Question: which of 12 films with (100) faces has a work function of 4.2 eV, within 0.1 eV? The work function is calculated for one candidate at a time with PBEsol in VASP 6.6.1.

Known values of the mean nearest-neighbour distance, from earlier calculations, are as follows.

```json
[
  {"candidate": "RuPb2(100)", "crystal structure": "rutile", "film": "6.7 Å", "mean nearest-neighbour distance (Å)": 2.67},
  {"candidate": "CoRuSi2(100)", "crystal structure": "P2_1", "film": "13.7 Å", "mean nearest-neighbour distance (Å)": 2.31},
  {"candidate": "LaCu2Si2(100)", "crystal structure": "I4/mmm", "film": "4.1 Å", "mean nearest-neighbour distance (Å)": 2.47},
  {"candidate": "Ru5Se2O8(100)", "crystal structure": "–", "film": "11 Å, Se at the surface", "mean nearest-neighbour distance (Å)": 1.98},
  {"candidate": "ZrNiSi2(100)", "crystal structure": "Pmn2_1", "film": "5.8 Å", "mean nearest-neighbour distance (Å)": 2.43},
  {"candidate": "PtIrSiGe(100)", "crystal structure": "Pmn2_1", "film": "5.4 Å", "mean nearest-neighbour distance (Å)": 2.38},
  {"candidate": "Cs2SnPbTe4(100)", "crystal structure": "–", "film": "7 Å, Cs at the surface", "mean nearest-neighbour distance (Å)": 3.12},
  {"candidate": "MgPb(100)", "crystal structure": "Pmma", "film": "16.0 Å", "mean nearest-neighbour distance (Å)": 3.19},
  {"candidate": "Ag2Pd(100)", "crystal structure": "C2/m", "film": "9.2 Å", "mean nearest-neighbour distance (Å)": 2.77},
  {"candidate": "PdSe2(100)", "crystal structure": "Pa-3", "film": "6.2 Å", "mean nearest-neighbour distance (Å)": 2.46},
  {"candidate": "Sr5Al12Sn8(100)", "crystal structure": "–", "film": "11 Å, Sn at the surface", "mean nearest-neighbour distance (Å)": 2.84},
  {"candidate": "SnSb(100)", "crystal structure": "Pmna", "film": "6.0 Å", "mean nearest-neighbour distance (Å)": 2.90}
]
```

Guided by earlier results for films with (100) faces, where a larger mean nearest-neighbour distance mostly came with a smaller work function, the search picks candidates accordingly.

Run 1: PtIrSiGe(100), with 4.8 eV.

Too high. Moving to a larger mean nearest-neighbour distance, the next candidate is RuPb2(100) (2.67 Å), which gives 4.0 eV.

Drawing a straight line through the last two points places the target near a mean nearest-neighbour distance of 2.60 Å. LaCu2Si2(100) (2.47 Å) is nearest among those left and gives 3.8 eV.

Against expectation, LaCu2Si2(100) lands further from the target. Mean nearest-neighbour distance alone does not decide the outcome, and the search goes on. With the result too low, the search moves to ZrNiSi2(100), whose mean nearest-neighbour distance is 2.43 Å, a smaller value. It yields 4.2 eV.

That matches the target of 4.2 eV, and the search ends after four runs.